# Finding the strain along [0001] under uniaxial stress that gives Ba3N (P6_3/mcm) the desired uniaxial stress

Calculations with PBE+D3 in CP2K were used to determine at which strain along [0001] under uniaxial stress the uniaxial stress of Ba3N (P6_3/mcm) comes to -0.50 GPa, within 0.05 GPa. Runs are available at -1, -0.5, +0.5 and +1 % and at no other settings, which means the setting in question can only be one of these.

The first run, at +1 %, gives 0.51 GPa. It is known that more stretching needs more tensile stress. With the current value too high, this pointed the search toward -0.5 %, and the run there gave -0.26 GPa.

A straight line through the last two runs reaches the target at about -0.97 %, so the nearest available setting, -1 %, is taken next and gives -0.52 GPa. The result is within the tolerance of the target, which concludes the search.